### Setting the in-plane stress of AlAs (rock salt) by biaxial strain in the (001) plane

We need the biaxial strain in the (001) plane that brings the in-plane stress of AlAs (rock salt) to -5.863 GPa, within 0.700 GPa. Runs are made with PBEsol in GPAW. The run grid is fixed at -3, -1.5, +1.5 and +3 %. Points between these settings cannot be run.

Start at -3 %. Result: -7.267 GPa. The last result was too low. The next step follows because more stretching needs more tensile stress. It is -1.5 %, which gives -3.594 GPa. The target -5.863 GPa sits between the results for -3 % and -1.5 %. These settings are neighbours, and no setting lies between them. Neither result is within the tolerance. Best result: -7.267 GPa, from -3 %. Estimated crossing point on a straight line: about -2.4 %.